The target was a change in volume per atom of -1.67 % for Sr2TiO4 (I4/mmm), within 0.20 %, reached by varying the pressure. The calculations used rigid-ion Morse in LAMMPS 22 Jul 2025. Runs were possible only at 2, 4, 6 and 8 GPa.

The search started at 4 GPa, which gave -3.07 %.

Too low, but one point did not fix the direction. A second run at 2 GPa gave -1.61 %.

That met the target of -1.67 % within the tolerance, which closed the search.